At which biaxial strain in the (0001) plane does the density of Ge2SnTe2Se (P3m1) reach 6.37 g/cm³, within 0.01 g/cm³? PBEsol calculations in GPAW 26.7.0 answer this. Calculations are available only at -1.5, -0.75, 0, +0.75 and +1.5 %.

The first run, at 0 %, gives 6.33 g/cm³. The last result is too low. As stretching a crystal usually lowers its density, the next candidate is −0.75 %, whose run gives 6.37 g/cm³. This satisfies the tolerance. No more settings are tried.